# Which of the crystals that contain lanthanum has the formation energy I was after

To find which of 14 crystals that contain lanthanum reaches a formation energy of −2.431 eV/atom (within 0.090 eV/atom), I ran PBE in SIESTA 5.4.2 on one candidate after another. For each candidate, the volume per atom is known from earlier calculations and is shown below.

| candidate | structure | volume per atom (Å³) |
|---|---|---|
| LaRhSi3 | I4mm | 18.28 |
| La2AgPtGe2 | P-6m2 | 23.56 |
| La2InNi2 | P4/mbm | 22.64 |
| La5Si3 | I4/mcm | 28.37 |
| KLaNb2O6 | P4/mmm | 13.35 |
| La2Be3P4 | P-6m2 | 22.21 |
| La2Ni2I | P-6m2 | 26.38 |
| LaPtSb | P-6m2 | 26.09 |
| La2ZnNiSb4 | P-4m2 | 25.41 |
| KLaCrO4 | Cmmm | 13.46 |
| LaZn3O4 | P-43m | 14.83 |
| LaAl2BiO6 | I-42m | 11.17 |
| La2ZnAu | P4/mmm | 26.50 |
| LiLa3In4 | I4mm | 29.70 |

I chose the next candidate using a trend from earlier results: for crystals that contain lanthanum, a larger volume per atom mostly means a higher formation energy. I began with LaZn3O4. Its formation energy comes out at −1.869 eV/atom. With the value too high, the next candidate is LaAl2BiO6, with a smaller volume per atom (11.17 Å³). It yields −2.719 eV/atom. Fitting a straight line to the last two results, the target should be at a volume per atom of roughly 12.41 Å³. The closest remaining candidate is KLaNb2O6 (13.35 Å³), which gives −2.901 eV/atom. That result for KLaNb2O6 goes against the trend, so the volume per atom alone doesn't decide it. I continued from this point. To bring the value up, KLaCrO4 is chosen for its larger volume per atom (13.46 Å³). Result: −2.469 eV/atom. So this crystal is the answer, after four runs.